Crystals of three elements screened for a given band gap

This search went through 13 crystals of three elements to find one with a band gap of 5.883 eV, within 0.300 eV, with the band gap obtained for each candidate in turn from HSE06@PBE calculations in GPAW. All structures used here had first been relaxed with PBE. Before the search, the mean atomic mass of every candidate was already known. The values are listed here.

```
candidate         structure  mean atomic mass (u)
CdSiO3                 R-3c                  37.7
Cs2SnI6               Fm-3m                 127.3
BaCO3                  Pnma                  39.5
Na2HCl               P4/mbm                  20.6
ZnSiAs2               I-42d                  60.8
Si2GeO6                C2/c                  25.0
ZrSi2N4               I-42d                  29.1
KMgF3      cubic perovskite                  24.1
KH3F4                  R-3c                  14.8
AlPO4                P6_3mc                  20.3
MgSiO3                  R3c                  20.1
NbInO4                 Pban                  45.3
LuTaO4               P2_1/c                  70.0
```

For crystals of three elements, earlier results had shown that the mean atomic mass and the band gap mostly moved in opposite directions, with a higher mean atomic mass giving a smaller band gap. We relied on this when choosing. We started with AlPO4, which gave 7.098 eV. The result was above the target, and we moved to a higher mean atomic mass with BaCO3 (39.5 u), which gave 6.069 eV. The calculation for BaCO3 gave 6.069 eV, which met the target of 5.883 eV. In total, two runs were needed.